**A search over the share of Hf replaced by Ge for a target static permittivity of Hf3N4 (I-43d)**

For Hf3N4 (I-43d), the static permittivity depends on the share of Hf replaced by Ge. The aim is a static permittivity of 11, within 1. We calculate it with r2SCAN+D3(BJ) in the unnamed code. The choice of setting is limited. A run can be made at 0, 33.3, 83.3 and 100 % only.

We begin at 33.3 %. The result is 27. The value is above the target. The direction to move is not yet known, so we try 0 %. The result is 39. Drawing a straight line through the last two points, we expect the target near 78 %. The run at 83.3 %, the nearest setting, gives 15. A straight line through the last two runs reaches the target at about 97 %. The nearest available setting is 100 %. It gives 11. The result is close enough to 11. The search is complete after four runs.

The table gives every run from the steps above. Rows follow the order of calculation.

| share replaced (%) | static relative permittivity |
|---|---|
| 33.3 | 27 |
| 0 | 39 |
| 83.3 | 15 |
| 100 | 11 |